Out of 9 crystals that contain silicon, we want the one with an effective electron mass of 0.43 mₑ, give or take 0.04 mₑ. Each candidate gets its own rev-vdW-DF2 run in VASP.

Each candidate has a known band gap from earlier calculations. They are listed below.

| candidate | band gap (eV) |
|---|---|
| SiGeS4 (I4_1/a) | 0.93 |
| Si2H2O3 (R-3) | 6.13 |
| SrGaSiH (P3m1) | 0.43 |
| Mg2SiSnN4 (I-4) | 2.06 |
| Si3GeO8 (I-42m) | 3.66 |
| Si3SnO6 (R-3) | 1.06 |
| SiCO4 (Cmmm) | 2.10 |
| SiSnC2 (P-3m1) | 0.69 |
| Ca3SiS (P3m1) | 0.76 |

Earlier results for crystals that contain silicon show a pattern. Those with a larger band gap mostly have a larger effective electron mass. We use that to pick the next candidate. Let's begin with Si3GeO8. We get 0.50 mₑ. The value is too high, so we move to a smaller band gap. We take SiCO4 (2.10 eV) and get 0.44 mₑ. So this is the crystal we were looking for.